We screen 14 films that contain gallium for a work function of 4.438 eV, with a tolerance of 0.040 eV. Each calculation uses PBEsol in the unnamed code and treats a single candidate. The table gives the mean nearest-neighbour distance of the candidates, taken from earlier calculations.

| candidate | crystal structure | film | mean nearest-neighbour distance (Å) |
|---|---|---|---|
| ThGaSi(100) | I-4m2 | 8.3 Å | 2.636 |
| Ti2GaPt2Sb(110) | I-42d | 10.7 Å | 2.538 |
| ScMnGa2Ni4(100) | – | 8 Å, Sc at the surface | 2.447 |
| Ti20Al9Ga6(0001) | – | 11 Å, Ga at the surface | 2.707 |
| Ga4Ni3(001) | C2/m | 9.1 Å | 2.372 |
| TiGaNi(10-10) | P-62m | 5.8 Å | 2.454 |
| Ga2SbAs(11-20) | R3m | 6.2 Å | 2.497 |
| Ga3Sb2N(100) | I-4m2 | 5.8 Å | 2.301 |
| Ga3Ir(100) | P4_2/mnm | 13.0 Å | 2.437 |
| Ga5AsP3N(100) | Imm2 | 5.6 Å | 2.230 |
| GaInSb2(010) | Cm | 14.1 Å | 2.857 |
| Ga4Ru3(001) | C2/m | 14.3 Å | 2.488 |
| GaFe3(311) | Cu3Au type | 6.5 Å | 2.428 |
| ThGa4Co(110) | Cmcm | 8.0 Å | 2.504 |

Previous results on films that contain gallium indicate that the work function is mostly smaller where the mean nearest-neighbour distance is larger. The search relies on this trend.

The first candidate is ScMnGa2Ni4(100). Its work function comes out as 3.913 eV. The value lies below the target, so we move to a smaller mean nearest-neighbour distance. Ga5AsP3N(100) has 2.230 Å and gives 4.985 eV. We draw a straight line through the last two results. It places the target near a mean nearest-neighbour distance of 2.341 Å. The nearest remaining candidate, Ga4Ni3(001) at 2.372 Å, gives 4.514 eV. By a linear estimate, the target corresponds to a mean nearest-neighbour distance of about 2.395 Å. GaFe3(311), at 2.428 Å, is the nearest remaining choice. It yields 4.415 eV. With this result inside the tolerance, the search identifies this crystal and stops.